**Finding the thickness of a film with (10-10) faces that gives AlGaCu2O4 (P-3m1) a target mean nearest-neighbour distance**

For AlGaCu2O4 (P-3m1) we ask which thickness of a film with (10-10) faces gives a mean nearest-neighbour distance of 1.8655 Å within 0.0008 Å. The answer comes from a series of PBEsol calculations carried out in VASP. Only 5, 7.6, 10.1 and 12.6 Å can be chosen as settings for a run.

At 7.6 Å, the starting point, the result is 1.8595 Å.

We are below the target and need a second point to find the direction. At 10.1 Å the result is 1.8619 Å.

The last step went the right way but not far enough, so we go further, to 12.6 Å. This gives 1.8653 Å.

That is within the tolerance, and the search ends here.